The question is which shear strain between [001] and [010] brings the mean nearest-neighbour distance of SnSiO4 (Cmmm) to 1.8168 Å, within 0.0010 Å. Runs with r2SCAN in the unnamed code are used to find it. The available runs cover the settings 0, +2.25, +4.5 and +6.75 %. No other setting can be run.

Starting at +4.5 %, the calculation returns 1.8206 Å. Since the value is too high and one run gives no direction, the next run is at +2.25 %. It yields 1.8267 Å. Following a straight line through the two latest results, the target should lie near +5.9 %. The run is made at +6.75 % and yields 1.8147 Å. The target of 1.8168 Å is not reached within the tolerance by any available setting. It lies between the results for +4.5 % and +6.75 %, which are neighbours in the range. The result for +6.75 % is nearer, at 1.8147 Å. A linear estimate puts the target at about +5.9 %.